This search targets a maximum zone-centre phonon frequency without LO shift of 175.98 cm⁻¹ (within 20.00 cm⁻¹) among 11 crystals of space group Immm. I calculate candidates one by one with PET-OMat-S in UPET. From earlier calculations, I have the following values of volume per atom for the candidates.

\begin{tabular}{lr}
\hline
candidate & volume per atom (Å³) \\
\hline
PdW2B2 & 11.51 \\
NiAg2 & 15.32 \\
Ga4Mo & 17.60 \\
Hf3CN2 & 11.97 \\
Zr2Hf2TiN5 & 11.51 \\
ReW3 & 15.90 \\
Co2PtSi6 & 13.89 \\
SnPb2Se2S & 28.39 \\
Ge2PbTe3 & 30.00 \\
Ta3NbO8 & 12.07 \\
TbIrSi2 & 17.95 \\
\hline
\end{tabular}

Earlier results for crystals of space group Immm show that those with a larger volume per atom mostly have a lower maximum zone-centre phonon frequency without LO shift. I use this trend to guide the choice of the next candidate.

Hf3CN2 is calculated first and gives 602.68 cm⁻¹.

Since the value is too high, the next candidate should have a larger volume per atom. I take SnPb2Se2S (28.39 Å³), which yields 173.94 cm⁻¹.

The value agrees with 175.98 cm⁻¹ within the tolerance, so this crystal is the answer to the search.